In this example we had 11 crystals of space group Pm and wanted to find one with a maximum zone-centre phonon frequency without LO shift of 211 cm⁻¹, within 20 cm⁻¹. We calculated the maximum zone-centre phonon frequency without LO shift with MACE-MPA-0 in MACE 0.3.16, one candidate at a time. Earlier calculations had given us the bulk modulus for each candidate. The table below lists them.

| candidate | bulk modulus (GPa) |
|---|---|
| CuSnO2 | 79.33 |
| Ti2SnPb3O9 | 73.73 |
| Al2B2PN3 | 156.45 |
| CuSiH2O4 | 76.79 |
| Al3Ga2InP6 | 86.24 |
| In3SbAsP | 49.92 |
| Al2Ga2SbAs3 | 63.96 |
| Bi2Sb2Te3Se3 | 21.52 |
| TiRuWN3 | 213.81 |
| Co2NiPtB4 | 279.14 |
| ZrHfTi2S8 | 73.04 |

Our choice was guided by earlier results for crystals of space group Pm. In those, a higher bulk modulus had mostly come with a higher maximum zone-centre phonon frequency without LO shift. Our first calculation was for Ti2SnPb3O9, which gave 814 cm⁻¹. The last value was too high, so we looked for a lower bulk modulus. With 21.52 GPa, Bi2Sb2Te3Se3 fit, and it gave 166 cm⁻¹. A straight line through the last two results gave about 25.15 GPa for the bulk modulus we needed. The closest candidate still available was In3SbAsP, at 49.92 GPa, and it gave 290 cm⁻¹. This search did not find a crystal, and it is worth seeing why it stopped. The results so far, read through the search rule, placed the wanted bulk modulus between 21.52 GPa and 49.92 GPa, and no untried candidate lay in that range. The closest one was Bi2Sb2Te3Se3, with 166 cm⁻¹. In total the search took three runs.